The question here is what share of Ga replaced by Al brings the Debye temperature of HfZn3Ga3 (R-3m) to 380.7 K, within 3.0 K. Runs with HSE06 in the unnamed plane-wave code are used to find it. The data set contains runs for 0, 33.3, 66.7 and 100 %, and for no other settings.

Starting at 66.7 %, the calculation gives 363.3 K. The result lies below the target. To learn which way to go, a second run is made at 33.3 %, giving 343.8 K. A straight line through the last two runs reaches the target at about 97 %. The nearest available setting is 100 %, which gives 381.0 K. Since this falls within the tolerance, the search is complete.